Finding the share of Ba replaced by Sr that gives Ba3Zr2SnO9 (Cmmm) a target lattice parameter b

For Ba3Zr2SnO9 (Cmmm) we ask which share of Ba replaced by Sr gives a lattice parameter b of 17.55 Å within 0.01 Å. The answer comes from a series of rigid-ion Morse calculations carried out in LAMMPS. Keep in mind that runs are possible only at 0, 33.3, 66.7 and 100 %.

We begin with 0 %, which gives 17.69 Å. The first run used a setting at one end of the range, and its value came out too high. That leaves only settings on one side, so the next run uses 33.3 %, which gives 17.63 Å. Drawing a straight line through the last two points, we expect the target at about 78 %. At 66.7 %, the nearest setting we can use, the result is 17.56 Å. That is within the tolerance, and the search ends here.